### Selecting a crystal by volume per atom from crystals that contain sulfur

The task is to find, among 11 crystals that contain sulfur, one with a volume per atom of 27.243 Å³ within 0.400 Å³. Candidates are calculated one by one with CHGNet 0.3.0 in the chgnet package. The table lists the known mean atomic mass of every candidate.

```
candidate,mean atomic mass (u)
Cd2Hg2SeS3 (P3m1),100.1
Ca2Zn2SeS3 (P3m1),48.3
V4GaS8 (F-43m),40.8
SrS (rock salt),59.8
Cd8SeS7 (P2/m),75.2
Li2VCuS4 (P-42m),32.1
Ge2TeS (Pm),76.2
Cu2ZnSnS4 (I-42m),54.9
ZnS (zinc blende),48.7
CdS (zinc blende),72.2
ZnCu3S4 (P-43m),48.0
```

Among crystals that contain sulfur, a higher mean atomic mass has mostly gone with a larger volume per atom in earlier results, and the search uses this as a guide.

Starting with Cd8SeS7, the result is 21.470 Å³.

The value is too low. With a higher mean atomic mass of 100.1 u, Cd2Hg2SeS3 is next and gives 27.488 Å³.

This is the crystal that was looked for, and the search stops here.